The question here is at which share of As replaced by P the mean nearest-neighbour distance of InAs (zinc blende) reaches 2.573 Å, within 0.004 Å. We answer it with r2SCAN+D3(BJ) calculations in VASP. Runs can be done at 0, 25, 50, 75 and 100 %, but not at any setting in between or beyond.

At 100 %, the first result is 2.545 Å. Starting at one end of the range gave a value below what we want. From here the search can only go one way, so we try 50 %. The result is 2.575 Å. This lies within the tolerance, and we stop here after two runs. Between the runs, an interpolated estimate for exactly 2.573 Å is about 53.3 %.